Search for the thickness of a film with (11-20) faces that sets the electron affinity of MgZnO2 (P3m1)

We determine, with PBE calculations in SIESTA, the thickness of a film with (11-20) faces that brings the electron affinity of MgZnO2 (P3m1) to 2.984 eV within 0.010 eV. The geometries were taken from an earlier relaxation with PBEsol. The available settings are limited to 4.9, 6.5, 8.2 and 9.8 Å.

The search begins at 9.8 Å, with a result of 3.247 eV. With the extreme setting already giving too high a value, only settings in one direction are left to test. Next is 8.2 Å, with a result of 3.183 eV.

The value moved toward the target without reaching it. A run further on, at 6.5 Å, gives 3.133 eV. Moving further in the same direction, to 4.9 Å, gives 2.982 eV. This meets the target of 2.984 eV within the tolerance, and no further runs are needed.

Below, the runs described in this section are listed in the order of execution.

```
thickness (Å)  electron affinity (eV)
9.8                             3.247
8.2                             3.183
6.5                             3.133
4.9                             2.982
```